This section looks for a crystal among 10 crystals that contain titanium whose volume per atom is 14.83 Å³, give or take 0.20 Å³. Candidates are calculated one by one with AM05 in VASP. The mean atomic mass is already known for each candidate and is listed below.

```
candidate,structure,mean atomic mass (u)
Ti3Co4Cu,R-3m,55
TiSiO4,I-4m2,23
Ti3Mn3Sn2,P-6m2,68
Ba2ZrTiO6,P4/mmm,51
CaZrTiPbO6,I-4,48
Sr2TiSnO6,I4/m,44
TiAs,rock salt,61
ZrTiN2,P-6m2,42
Ti3Co3SiGe2,P-6,55
Ti2SiGe,C2/m,49
```

Among crystals that contain titanium, earlier results indicate that the mean atomic mass and the volume per atom tend to rise together. This is used to guide the choice.

The first candidate is ZrTiN2, with a volume per atom of 10.55 Å³.

That is too low, so we turn to a crystal with a higher mean atomic mass: Ti3Mn3Sn2, whose mean atomic mass is 68 u. It gives 15.31 Å³.

A linear estimate from the last two results points to a mean atomic mass near 65 u. The nearest remaining candidate is TiAs, at 61 u, which yields 16.75 Å³.

Contrary to expectation, TiAs takes us further from the target. The mean atomic mass is evidently not the whole story, and the search continues. With the result above the target, we try Ti2SiGe, whose mean atomic mass of 49 u is lower. Its result is 14.81 Å³.

It therefore matches the target of 14.83 Å³, and the search is complete.